# Search among crystals that contain indium for a crystal with a given minimum direct gap

I want to find, among 17 crystals that contain indium, one with a minimum direct gap of 2.4 eV, within 0.1 eV. I compute the candidates one after another with HSE06 in the unnamed code. The crystal structures were relaxed beforehand with r2SCAN. The table lists the known mean atomic mass of each candidate.

```
candidate	mean atomic mass (u)
In3As2P (Pmm2)	87.55
AlIn3O6 (R3)	46.74
Ba3In2O6 (I4/mmm)	67.06
Mg2GaIn3O8 (R-3m)	42.20
Ga3InAs2P2 (P3m1)	66.97
ScIn2Cu3O6 (C2/m)	46.77
AlGa3InP5 (R3m)	50.58
Ga2In3P5 (Imm2)	63.88
ScInN2 (R-3m)	46.95
Al3In2As2P3 (R3m)	55.34
LiInS2 (I-42d)	46.47
AlInBP3 (Cm)	40.92
GaInTe2 (I222)	109.94
Sc3InN4 (Pmm2)	38.21
In2O3 (Ia-3)	55.53
Sc2InN3 (P-3m1)	41.13
InTlS2 (I4/mcm)	95.83
```

In earlier results for crystals that contain indium, the ones with a higher mean atomic mass have mostly shown a smaller minimum direct gap. This guides which candidate I try next.

Run 1: Ga3InAs2P2, with a minimum direct gap of 0.9 eV.

With the result below the target, I go to a lower mean atomic mass and calculate Sc3InN4 (38.21 u). It gives 2.5 eV.

This crystal is the one I was looking for, so the search ends here.